### Dependence of the mean nearest-neighbour distance of W8SiCN6 (Fmm2) on strain along [100] under uniaxial stress

Using PET-MAD-S 1.6 in UPET, we search for the strain along [100] under uniaxial stress at which W8SiCN6 (Fmm2) has a mean nearest-neighbour distance of 2.203 Å, to within 0.001 Å. Calculations are available only at -3, -2, -1 and 0 %.

A first run at 0 % returns 2.207 Å. The value so far is too high. Since stretching a crystal usually moves its atoms apart, the next run used -2 %, which gave 2.199 Å. A straight line through the two most recent points meets the target near -1.0 %. The run at -1 %, the nearest possible setting, yields 2.203 Å. With this, the search for 2.203 Å is complete after three runs.

The table below lists every run described above, in chronological order.

| strain (%) | mean nearest-neighbour distance (Å) |
|---|---|
| 0 | 2.207 |
| -2 | 2.199 |
| -1 | 2.203 |